Which of the 8 crystals of two elements has a phonon-limited resistivity at 300 K of 13.8 μΩ cm, to within 0.8 μΩ cm? The phonon-limited resistivity at 300 K is calculated for one candidate at a time with PBEsol in the unnamed code.

Each candidate's Drude plasma energy has already been calculated. The values are summarised in the table below.

```
candidate,Drude plasma energy (eV)
Ag2Sn (R-3m),8.0
LaI (NiAs type),3.0
PdPt3 (I4/mmm),7.0
InAg3 (I4/mmm),8.6
NbMo (Cmmm),8.3
CoSn2 (I4/mcm),4.5
Ti4O (Pm-3m),4.2
SrSi2 (I4_1/amd),3.6
```

For crystals of two elements, earlier calculations indicate that a lower phonon-limited resistivity at 300 K mostly accompanies a higher Drude plasma energy. The candidates are ranked accordingly.

We begin with NbMo, which gives 4.7 μΩ cm. Since the value is too low, PdPt3 is tried next because of its lower Drude plasma energy of 7.0 eV. Its result is 11.0 μΩ cm. The result lies below the target. We therefore move to a lower Drude plasma energy and try CoSn2 (4.5 eV), which gives 13.4 μΩ cm. This crystal meets the target of 13.8 μΩ cm, which concludes the search after three runs.